**Finding the biaxial strain in the (0001) plane that gives MoS2 (P6_3/mmc) a chosen in-plane stress**

Calculations with PBE+D3(BJ) in the unnamed code seek the biaxial strain in the (0001) plane at which the in-plane stress of MoS2 (P6_3/mmc) equals −2.0 GPa, within 0.5 GPa. The possible settings are -1.6, -0.8, +0.8 and +1.6 %. Values between them were not calculated.

A first calculation at +1.6 % yields 4.3 GPa. So far the value was too high. The search moved to −0.8 % because more stretching needs more tensile stress. This run gave −2.3 GPa. The value is within the tolerance of the target, so the search stopped.